Among 13 crystals of space group P-3m1, we look for a crystal whose minimum optical phonon frequency equals 200 cm⁻¹ within 3 cm⁻¹. Each candidate is calculated in turn with PBEsol in SIESTA 5.4.2. Earlier calculations report the volume per atom of all candidates, and the table below summarises these values.

| candidate | volume per atom (Å³) |
|---|---|
| SrAg2Se2 | 24.212 |
| Zr2NbO6 | 10.686 |
| BaPb2P2 | 30.378 |
| K2PtC2 | 23.561 |
| SrAg2S2 | 21.573 |
| CaMn2Sb2 | 24.302 |
| NbMoN2 | 10.244 |
| Ba2SrO3 | 19.529 |
| CuAg3Sn4 | 21.564 |
| SrAg2Te2 | 28.504 |
| Cu5AuSn6 | 19.207 |
| BaPb2As2 | 32.363 |
| Hg2SnS3 | 21.348 |

In earlier results for crystals of space group P-3m1, the minimum optical phonon frequency is mostly lower where the volume per atom is larger. This guides which candidate we examine next.

The first candidate, Ba2SrO3, gives 61 cm⁻¹.

The value falls short of the target, and we choose NbMoN2, whose volume per atom is smaller at 10.244 Å³. It gives 199 cm⁻¹.

With this result, the search finds the crystal that matches the target of 200 cm⁻¹.